**Dependence of the density of Pt (fcc) on the share of Pt replaced by Ni and choice of a working point**

Target: a density of 9.0 g/cm³ for Pt (fcc), within 0.6 g/cm³, reached by adjusting the share of Pt replaced by Ni. Method: PBEsol, in the unnamed plane-wave code. Calculations are available only at the following settings: 0, 25, 50, 75 and 100 %.

Run 1 is made at 50 %. It gives 16.4 g/cm³. The value lies above the target, and a single point does not tell the direction, so we try 75 % next and obtain 13.2 g/cm³. The last step was not yet far enough. The next setting, 100 %, lies beyond it and gives 9.4 g/cm³. That is within the tolerance, and no further run is needed.